The question here is at which biaxial strain in the (10-10) plane the volume per atom of Al2GaSb3 (P3m1) reaches 29.570 Å³, within 0.050 Å³. We answer it with PBEsol calculations in the unnamed code. Only the following settings are available for runs: 0, +0.8, +1.6 and +2.4 %.

At 0 %, the first calculation comes out at 28.963 Å³. The result so far is too low. Since stretching a crystal usually gives it more volume, the next run moves to +1.6 %, which gives 29.589 Å³. Since the value is within the tolerance, the workflow stops at this point.